One of 14 films that contain potassium with an electron affinity of 3.78 eV, within a tolerance of 0.10 eV, is sought. The candidates are calculated in turn with PBEsol, using VASP 6.6.1.

Earlier calculations provide the band gap for every candidate. These values are collected in the following table.

| candidate | crystal structure | film | band gap (eV) |
|---|---|---|---|
| K2Na3Cl5(100) | I4/mmm | 6.3 Å | 4.08 |
| K2PtH4(100) | I4/mmm | 11.4 Å | 2.52 |
| KHgSe(001) | C2/m | 7.2 Å | 0.92 |
| KBiS2(11-20) | R-3m | 6.1 Å | 0.82 |
| KC(100) | Immm | 9.3 Å | 2.96 |
| KSnAs(10-10) | – | 7 Å, As at the surface | 0.44 |
| KAg2SbTe4(100) | I-42m | 7.3 Å | 0.38 |
| KSn2AsBr2(11-20) | P-6m2 | 6.3 Å | 0.22 |
| K2MgH2F2(001) | I4/mmm | 19.9 Å | 3.57 |
| KLiZnS2(100) | I-4m2 | 3.9 Å | 2.63 |
| KHgSb(11-20) | P6_3/mmc | 9.6 Å | 0.79 |
| K2S3(100) | Cmc2_1 | 10.7 Å | 1.42 |
| KAgTe(100) | P4/nmm | 9.4 Å | 0.90 |
| KBrO3(11-20) | R3m | 11.8 Å | 4.00 |

In earlier results for films that contain potassium, the electron affinity mostly falls as the band gap rises, a larger band gap going with a smaller electron affinity. This trend guides the selection.

The search begins with KSnAs(10-10), and its electron affinity is found to be 2.78 eV. Since the value falls short of the target, a candidate with a smaller band gap is chosen, namely KSn2AsBr2(11-20) (0.22 eV). The calculation yields 4.18 eV. The value is too high. The next candidate is therefore KAg2SbTe4(100), whose band gap is larger, at 0.38 eV, and for which 3.81 eV is obtained. Since this value lies within the tolerance, the crystal is identified as the one that was sought, three runs having been made in all.